Among 10 single layers, one with an electron affinity of 5.11 eV is sought. The tolerance is 0.06 eV. Candidates are calculated one after the other with PBE in VASP 6.6.1. For each candidate, the band gap is known from previous calculations. The table collects these values.

| candidate | band gap (eV) |
|---|---|
| LiAlCl4 | 4.602 |
| MgMnZn2Cl8 | 2.151 |
| ZnAu2SiS4 | 1.689 |
| GeSn2Sb6Te12 | 0.643 |
| Y2Ge2S5 | 1.081 |
| Al4Se3S | 2.001 |
| S3Br | 0.216 |
| InBiS3 | 1.746 |
| LaBiSeSO | 0.917 |
| MnPtSe4 | 0.269 |

Earlier results for single layers show a trend. Those with a larger band gap mostly have a smaller electron affinity. This guides the choice. The rule applies only to single layers.

A first calculation for ZnAu2SiS4 gives 3.57 eV.

The value falls short. A smaller band gap should help. S3Br has 0.216 eV and gives 5.07 eV.

This crystal is the one sought. The search ends.